Using the unnamed code with PBE+D3(BJ), we search for the share of Br replaced by Cl at which As2SeSBr2 (P2_1/m) has a lattice parameter b of 3.695 Å, to within 0.004 Å. Runs can be done at 0, 25, 50, 75 and 100 %, but not at any setting in between or beyond.

The search begins at 25 %, with a result of 3.714 Å.

Since the result is too high and the direction is not yet known, we make a second run at 75 %. The result is 3.676 Å.

A linear estimate from the last two runs points to about 50 %. We use 50 %, the nearest setting we can run, and obtain 3.696 Å.

With 3.696 Å at 50 %, the target of 3.695 Å is met after three runs.

All runs from this study are collected in the following table, from first to last.

| share replaced (%) | b (Å) |
|---|---|
| 25 | 3.714 |
| 75 | 3.676 |
| 50 | 3.696 |